## A wanted band gap among crystals that contain sodium

Question: which of 12 crystals that contain sodium reaches a band gap of 3.302 eV, within 0.100 eV? Candidates are taken one by one and calculated with LDA in GPAW 26.7.0. The crystal structures were relaxed beforehand with PBEsol, a different method from the one used for these values. The mean atomic mass of each candidate is already known and is listed below.

```
candidate,structure,mean atomic mass (u)
NaInCl4,R-3m,46.6
NaLaTi2O6,Amm2,35.4
Cs2NaInI6,P4/mmm,116.5
NaCaSb,P4/nmm,61.6
CsNaTa2O6,Amm2,61.4
Na4TlBrCl4,R-3m,51.8
NaGe3,Cu3Au type,60.2
NaAgSe,P4/nmm,69.9
Na2CdSe2,Ibam,63.3
CsNaPb2I6,P4/mmm,133.2
Na2SeO4,Cmcm,27.0
NaLiTa2Se6,R32,86.6
```

The choice is guided by a trend seen earlier for crystals that contain sodium. Those with a higher mean atomic mass mostly show a smaller band gap.

For NaCaSb, the first candidate, the result is 0.907 eV. The value falls short, so the next choice is Na2SeO4, with a lower mean atomic mass of 27.0 u. It comes out at 3.238 eV. The result is within the tolerance. This is the crystal we were searching for.